This search aims to identify, among 9 crystals that contain germanium, one whose formation energy equals -0.09 eV/atom within 0.02 eV/atom. The formation energy of each candidate is computed individually with PBEsol in GPAW 26.7.0.

The table below lists the volume per atom of each candidate, as obtained in earlier calculations.

```
candidate    structure  volume per atom (Å³)
TiTaSiGe            Pm                 15.36
Fe4Ge7Sn          Amm2                 14.35
Co2Pd2Si3Ge         Pm                 13.28
Ge4Te2SeS         C2/m                 22.77
V2GeC         P6_3/mmc                 11.62
Ge2SnTe2Se          Cm                 26.25
Ge2Bi2Te4Se         Cm                 30.37
Ti2NiPd3Ge3       Amm2                 14.85
SiGe2Pb           Pmm2                 26.02
```

Earlier results show a trend for crystals that contain germanium: those with a larger volume per atom mostly have a higher formation energy. Candidates are chosen with this in mind.

The first candidate is Co2Pd2Si3Ge, with a calculated formation energy of -0.57 eV/atom. Since the value falls short of the target, the next candidate should have a larger volume per atom. The calculation for SiGe2Pb, whose volume per atom is 26.02 Å³, gives 0.23 eV/atom. On a linear estimate from the last two results, the target corresponds to a volume per atom of about 20.92 Å³. The nearest remaining candidate is Ge4Te2SeS, with 22.77 Å³. It gives -0.17 eV/atom. After three runs, the search ends without a crystal at the target of -0.09 eV/atom. The results obtained and the search rule place the expected volume per atom between 22.77 Å³ and 26.02 Å³, but no candidate that remains untested lies in that range. The nearest value was recorded for Ge4Te2SeS, at -0.17 eV/atom.